Using PET-MAD-S 1.6 in UPET 0.3.1, I searched for the shear strain between [001] and [010] at which TiTa2Nb3N6 (Cm) has a mean nearest-neighbour distance of 2.1318 Å, within 0.0020 Å. Only the settings 0, +2.25, +4.5 and +6.75 % are open to calculation here.

At +6.75 %, the first run gives 2.1218 Å. At the extreme setting used first, the result was too low. I therefore turned to the remaining side and ran +2.25 %, which gives 2.1442 Å.

A straight line through the two latest runs points to about +4.7 %. The nearest available setting is +4.5 %, where I obtained 2.1328 Å. This is within the tolerance, so I ended the search here.